Tuning the in-plane stress of W2C (CdI2 type) by biaxial strain in the (0001) plane

This section asks which biaxial strain in the (0001) plane gives W2C (CdI2 type) an in-plane stress of −7.11 GPa, within 0.70 GPa, and answers it with PBEsol calculations in the unnamed plane-wave code. Calculations can be done at -1.6, -0.8, +0.8 and +1.6 % and at no other setting.

The first run, at +1.6 %, gives 6.96 GPa.

It is known that more stretching needs more tensile stress. With the current value too high, the search continues at +0.8 %, which yields 3.42 GPa.

A linear estimate from the last two runs puts the target at about −1.58 %. The nearest available setting, −1.6 %, gives −7.24 GPa.

The result lies close enough to −7.11 GPa, so the search stops after three runs.